Finding a crystal with a chosen maximum atomic spin moment among crystals of space group P-6m2

The question is which of 10 crystals of space group P-6m2 reaches a maximum atomic spin moment of 1.628 μB, to within 0.080 μB. Each candidate is calculated in turn using PBEsol in SIESTA. Earlier calculations provide the mean nearest-neighbour distance of each candidate, as listed below.

```
candidate  mean nearest-neighbour distance (Å)
ZrTiN2                                   2.181
Mn4HgPb                                  2.606
ZrCrN2                                   2.111
Co3Mo                                    2.470
Cs2TiPCl                                 2.986
V2TeSe                                   2.658
Co3Cu                                    2.430
CoBC                                     1.838
Ca3VAs2C                                 2.566
Co6WMo                                   2.467
```

For crystals of space group P-6m2, earlier results show that a larger mean nearest-neighbour distance mostly goes with a larger maximum atomic spin moment, and the choice of candidates followed this trend. Starting with Co6WMo, the calculated maximum atomic spin moment is 0.289 μB. This is too low, so a crystal with a larger mean nearest-neighbour distance is next: V2TeSe, whose mean nearest-neighbour distance is 2.658 Å. It gives 2.382 μB. A straight line through the last two results suggests a mean nearest-neighbour distance near 2.589 Å. Of those remaining, Mn4HgPb (2.606 Å) is closest, and it gives 3.611 μB. Mn4HgPb moves the result away from the target instead of closer, so other factors besides the mean nearest-neighbour distance matter. The search goes on. Since the value is too high, the next candidate is Co3Mo, with a smaller mean nearest-neighbour distance of 2.470 Å. Its result is 1.607 μB. This crystal meets the target within the tolerance, which ended the search after four runs.